Selecting from crystals that contain mercury by minimum direct gap

We searched 11 crystals that contain mercury for one with a minimum direct gap of 1.5 eV, to within 0.1 eV. Candidates were calculated one after the other with SCAN in VASP 6.6.1. The geometries entering these calculations come from a prior relaxation with PBEsol. The table below lists the mean atomic mass of each candidate, which is already known.

| candidate | structure | mean atomic mass (u) |
|---|---|---|
| Zn3Cd3HgSe7 | R3m | 91.9 |
| GaAgHg2S4 | Pmn2_1 | 88.4 |
| K4HgP2 | R-3m | 59.8 |
| ZnCd2Hg2S5 | Imm2 | 85.2 |
| Zn2HgSeS2 | Imm2 | 79.1 |
| SrHgTe2 | R-3m | 135.9 |
| BaHgTe2 | R-3m | 148.3 |
| Cs2HgS2O6 | R-3m | 57.0 |
| Cd4HgTe5 | Cm | 128.8 |
| Zn3Hg2SeS4 | Imm2 | 80.5 |
| HgS | P3_221 | 116.3 |

Earlier results for crystals that contain mercury show that those with a higher mean atomic mass mostly have a smaller minimum direct gap. We use this to guide the choice of candidates.

1. Starting with Zn3Cd3HgSe7, we obtain a minimum direct gap of 0.5 eV.
2. The result falls short of the target, which points to a crystal with a lower mean atomic mass. For Cs2HgS2O6, with 57.0 u, the value is 2.3 eV.
3. From the last two results, a straight line suggests a mean atomic mass of about 72.5 u. The nearest candidate still available is Zn2HgSeS2, with 79.1 u, and its result is 1.0 eV.
4. This is below the target, so we turned to K4HgP2, whose mean atomic mass of 59.8 u is lower. Its result is 1.4 eV.

With this result, the crystal is identified after four runs.